Among 11 crystals that contain indium, a crystal with an effective electron mass of 0.130 mₑ ± 0.020 mₑ is sought. Candidates are calculated one after another using GPAW 26.7.0 at the r2SCAN level. Prior to these calculations, the structures had been relaxed using PBE.

The minimum direct gap of each candidate is known from earlier calculations and is listed below.

| candidate | minimum direct gap (eV) |
|---|---|
| AlGaIn2N4 (Pm) | 1.0 |
| Cs2NaInF6 (Fm-3m) | 6.1 |
| Al7InAs3P5 (Cm) | 2.0 |
| YScInN3 (P3m1) | 2.5 |
| AlGa2InO6 (R3) | 3.2 |
| AlIn2N3 (P-3m1) | 1.4 |
| InB3N4 (P-43m) | 3.9 |
| InCu7O4 (C2/m) | 0.8 |
| LuInO3 (R32) | 2.9 |
| GaInN2 (Cm) | 0.7 |
| Al2Ga3InP6 (Pm) | 1.8 |

Earlier results for crystals that contain indium show that those with a larger minimum direct gap mostly have a larger effective electron mass. This is used to guide the choice of candidates.

The search begins with InB3N4, giving 0.833 mₑ. Since the value was above the target, GaInN2 was tried next, with a smaller minimum direct gap of 0.7 eV. The result was 0.082 mₑ. Being below the target, the result points to a larger minimum direct gap. For AlGaIn2N4 (minimum direct gap 1.0 eV), the calculation gave 0.132 mₑ. This crystal reproduces 0.130 mₑ within the tolerance and is therefore the one that was looked for.